**Selection of crystals of space group R3m by maximum zone-centre phonon frequency without LO shift**

Among 10 crystals of space group R3m, one is sought whose maximum zone-centre phonon frequency without LO shift equals 272.07 cm⁻¹, to within 20.00 cm⁻¹. Candidates are calculated one after another with MACE-MPA-0, using MACE. Previous calculations have established the bulk modulus of each candidate, and these values are summarized in the table.

| candidate | bulk modulus (GPa) |
|---|---|
| GaIn4Sb5 | 42.1 |
| Sc2Hf3C4O | 204.9 |
| NbVPC | 183.8 |
| MgSnN2 | 129.0 |
| Al3Ga2As3P2 | 82.0 |
| AlGaBiSb | 49.8 |
| Zn3CdSe2S2 | 56.5 |
| HfTi6C2N5 | 267.5 |
| VSi2B | 147.4 |
| Al5SbAs4 | 74.5 |

Prior results for crystals of space group R3m suggest that the maximum zone-centre phonon frequency without LO shift is mostly higher where the bulk modulus is higher, and the search makes use of this relation.

The search begins with NbVPC, for which the calculation gives 521.77 cm⁻¹.

Because this value is above the target, the next calculation concerns Al3Ga2As3P2, whose bulk modulus is lower, at 82.0 GPa. It returns 407.75 cm⁻¹.

The value lies above the target. The next candidate is therefore AlGaBiSb, with a lower bulk modulus of 49.8 GPa, and its calculation yields 268.41 cm⁻¹.

With this value the search is complete, as this crystal meets the requirement.